Among 11 crystals of the WC type, one with an elastic constant C11 of 402.8 GPa within 20.0 GPa is searched for. Each candidate is calculated in turn with MACE-MPA-0 using MACE.

Earlier calculations give the following values of mean nearest-neighbour distance for the candidates.

| candidate | mean nearest-neighbour distance (Å) |
|---|---|
| TaN | 2.23 |
| CoPt | 2.65 |
| CoAg | 2.72 |
| FePd | 2.69 |
| TiCu | 2.70 |
| HfFe | 2.67 |
| AgMo | 2.78 |
| NbC | 2.29 |
| WN | 2.17 |
| CoRh | 2.60 |
| CrC | 2.03 |

Among crystals of the WC type, a larger mean nearest-neighbour distance has mostly been found together with a lower elastic constant C11 in earlier calculations, and the search is guided accordingly. For HfFe, the first candidate, the elastic constant C11 comes out as 52.6 GPa. The result is too low. NbC, whose mean nearest-neighbour distance is smaller at 2.29 Å, follows and gives 469.3 GPa. The result is too high. CoRh, whose mean nearest-neighbour distance is larger at 2.60 Å, follows and gives 406.5 GPa. This crystal is therefore the one that was sought, and the search ends.